# Selecting from tantalum-doped crystals on the basis of change in volume per atom

Here 10 tantalum-doped crystals are searched for a change in volume per atom of 0.32 %, within 0.05 %, with one candidate at a time calculated by PBEsol in VASP 6.6.1. For each candidate, earlier calculations give the distance to the site's neighbours shown in the table.

\begin{tabular}{lrrr}
\hline
candidate & crystal structure & defect & mean distance to neighbours (Å) \\
\hline
MgMoO4 & P2/c & Ta-doped, cell of 24 atoms & 1.9234 \\
ZnCdSn2O6 & R3 & Ta-doped, cell of 40 atoms & 2.0118 \\
TiNbAl5Cu & P4/mmm & Ta-doped, cell of 32 atoms & 2.8291 \\
ZrHf & WC type & Ta-doped, cell of 36 atoms & 3.1106 \\
Nb2O5 & C2/m & Ta-doped, cell of 28 atoms & 1.9986 \\
NbSi2C3 & I-4m2 & Ta-doped, cell of 30 atoms & 2.0656 \\
Zr3Hf2Al & R32 & Ta-doped, cell of 24 atoms & 3.0774 \\
NbC & rock salt & Ta-doped, cell of 32 atoms & 2.2138 \\
LiNbZnO4 & P4\_322 & Ta-doped, cell of 28 atoms & 2.0017 \\
YNbSi4 & Amm2 & Ta-doped, cell of 30 atoms & 2.7123 \\
\hline
\end{tabular}

Among tantalum-doped crystals, a larger distance to the site's neighbours has mostly gone with a smaller change in volume per atom in earlier results, and this guides the search.

First comes Ta-doped ZrHf, with a change in volume per atom of −0.57 %. With the result below the target, Ta-doped NbC is chosen for its smaller distance to the site's neighbours of 2.2138 Å. It gives −0.01 %. Since the result is too low, the next candidate has a smaller distance to the site's neighbours. This is Ta-doped MgMoO4, at 1.9234 Å, and it gives 1.34 %. On a straight line through the two latest results, the target lies near a distance to the site's neighbours of 2.1428 Å. Among the remaining candidates, Ta-doped NbSi2C3 (2.0656 Å) is closest and yields 0.02 %. A straight line through the last two results puts the target at a distance to the site's neighbours of about 2.0333 Å. Of those left, Ta-doped ZnCdSn2O6 comes nearest (2.0118 Å), and it gives 0.75 %. Taken together, the results so far and the rule guiding the search place the sought crystal at a distance to the site's neighbours between 2.0118 Å and 2.0656 Å. None of the candidates not yet computed falls in that range, so the search closes after five runs without a match. The nearest value came from Ta-doped NbSi2C3, at 0.02 %.